Here we go through 11 crystals of four elements, calculating the band gap of one at a time with HSE06 in PySCF, until one reaches 0.45 eV within 0.07 eV. The crystal structures were relaxed beforehand with PBE. For guidance, the table below gives the known mean atomic mass of each candidate.

```
candidate          mean atomic mass (u)
Al2GaInN4 (P3m1)                  36.82
ScGaCu2O4 (P-3m1)                 38.22
ZnCdHgS3 (P3m1)                   79.09
Al4SbAsP2 (P-42m)                 45.82
Al3BAs2P2 (Pmm2)                  37.94
LaAgSO (P3m1)                     73.71
ZnCdHgTe3 (P3m1)                 126.86
ZnCdHgSe3 (P3m1)                 102.55
AlGaBiSb (P3m1)                  106.86
SnPbTeS (Pm)                     121.39
CsSnI2Cl (Pmmm)                  108.17
```

The choice is guided by a trend seen in earlier results for crystals of four elements: a higher mean atomic mass mostly means a smaller band gap.

The first candidate is CsSnI2Cl, and its band gap comes out as 2.38 eV. Too high, so we pick a higher mean atomic mass. For ZnCdHgTe3, with 126.86 u, we get 0.50 eV. The search ends here, since this crystal is the one sought.